### Finding a crystal of chosen mean nearest-neighbour distance among crystals of space group Cm that contain oxygen

Calculations with SevenNet-l3i5+D3(BJ) in SevenNet 0.13.0 are run on one candidate at a time to find which of 13 crystals of space group Cm that contain oxygen has a mean nearest-neighbour distance of 2.02 Å, within 0.01 Å.

Each candidate's mean atomic mass is known in advance:

```
candidate   mean atomic mass (u)
HfZn2SnO6                     52
AlGaIn2O6                     42
Ta3VN4O4                      59
GaInO3                        47
MgZn2O3                       34
ZnSiO3                        28
NaLi7O4                       11
Hf3Ti3N4O6                    52
Ga3InO6                       42
Ti2SnPb3O9                    65
MgZn3O4                       36
SiGeN2O                       29
ZrTi2Pb3O9                    64
```

In crystals of space group Cm that contain oxygen, as earlier results show, a larger mean nearest-neighbour distance mostly accompanies a higher mean atomic mass. The search uses this as a guide. Candidate one is AlGaIn2O6: 1.96 Å. Too low, so the search moves to a higher mean atomic mass and takes HfZn2SnO6, with 52 u. The result is 1.97 Å. The result falls short, so a higher mean atomic mass is tried: Ta3VN4O4, at 59 u, gives 1.90 Å. The result for Ta3VN4O4 moved away from the target, against the rule of thumb, so the mean atomic mass is not all that counts. The search continues. As the value is below the target, Ti2SnPb3O9 is chosen next for its higher mean atomic mass of 65 u. It yields 2.05 Å. A linear estimate from the last two results places the target near a mean atomic mass of 64 u. The closest remaining candidate is ZrTi2Pb3O9, at 64 u, which gives 2.03 Å. This crystal is the one sought, and the search ends.